### Which pressure gives SiGe2Sn (P3m1) the volume per atom I wanted

To find the pressure that brings the volume per atom of SiGe2Sn (P3m1) to 25.18 Å³ (within 0.10 Å³), I ran a series of PBE calculations in GPAW 26.7.0. My runs are limited to 0, 1.5, 3 and 6 GPa, with nothing in between.

First I tried 0 GPa. That gives 25.77 Å³. So far the value is too high. We know that pressure lowers the volume per atom, so the next setting I tried was 1.5 GPa. It gave 25.13 Å³. That falls inside the tolerance, and the search took two runs in total.